Among 12 films that contain magnesium, we look for an electron affinity of 2.776 eV, with a tolerance of 0.100 eV. The electron affinity is calculated with r2SCAN in the unnamed code, one crystal after another. From earlier calculations, the candidates have the following band gaps.

```
candidate	crystal structure	film	band gap (eV)
MgZnHgTe3(11-20)	P3m1	6.7 Å	1.9
MgCd5SeS5(10-10)	P31m	12.4 Å	2.3
MgGaInO4(11-20)	R3m	8.4 Å	2.3
ScAlMgO4(11-20)	R3m	4.9 Å	4.0
Mg2Cd3Te3Se2(010)	Cm	4.5 Å	2.8
Li2MgZrO4(100)	I-4m2	10.5 Å	3.6
MgZn2Cd3O6(10-10)	P31m	15.2 Å	1.1
MgCdSe2(11-20)	R3m	6.5 Å	2.5
MgZnCdP2(11-20)	–	8 Å, Cd at the surface	0.7
MgSiO3(001)	C2/m	22.2 Å	3.5
MgH2(001)	rutile	18.0 Å	4.1
MgZnSe2(11-20)	R3m	4.1 Å	3.3
```

The choice is guided by a trend seen in earlier results for films that contain magnesium: a larger band gap mostly means a smaller electron affinity. First we calculate Mg2Cd3Te3Se2(010) and obtain 3.204 eV. Too high, so we pick a larger band gap. For MgSiO3(001), with 3.5 eV, we get 2.784 eV. This is the crystal we were after, which ends the search after two runs.